### A crystal with a set mean nearest-neighbour distance among crystals of space group Pm

Looking among 10 crystals of space group Pm for a mean nearest-neighbour distance of 2.857 Å within 0.030 Å. Mean nearest-neighbour distance is calculated for one candidate at a time, with PBEsol in VASP 6.6.1.

Candidates and their known mean atomic mass:

<table>
<tr><th>candidate</th><th>mean atomic mass (u)</th></tr>
<tr><td>YScAl4N6</td><td>27.15</td></tr>
<tr><td>ZnHgSeSO8</td><td>42.08</td></tr>
<tr><td>In6As4PN</td><td>86.13</td></tr>
<tr><td>Ge3PbTe4</td><td>116.94</td></tr>
<tr><td>Hf2TiIrSi4</td><td>88.68</td></tr>
<tr><td>TaNbO5</td><td>50.55</td></tr>
<tr><td>MgZn7Cd2Te10</td><td>99.14</td></tr>
<tr><td>Pt8Si7Ge</td><td>114.37</td></tr>
<tr><td>Zr5HfC2N4</td><td>59.55</td></tr>
<tr><td>AlGa2N3</td><td>34.74</td></tr>
</table>

The choice is guided by earlier results for crystals of space group Pm: where the mean atomic mass is higher, the mean nearest-neighbour distance is mostly larger.

1. First candidate: Hf2TiIrSi4, mean nearest-neighbour distance 2.506 Å.
2. That is too low, so the next candidate has a higher mean atomic mass: Ge3PbTe4, with 116.94 u. It gives 2.862 Å.

This is the crystal sought, found after two runs.